Sought: the share of P replaced by Sb that brings the Debye temperature of Na3P (I4/mmm) to 222 K, within 6 K. Each run uses PET-MAD-S 1.6 in UPET. Runs are restricted to 0, 33.3, 66.7 and 100 %, and the search is confined to these settings.

First, 33.3 %: the run gives 300 K. The value is too high. One run gives no direction, so the next run is at 66.7 %, giving 268 K.

The step helped but fell short. Further on, at 100 %, the result is 226 K. Since the result is within the tolerance, the search ends.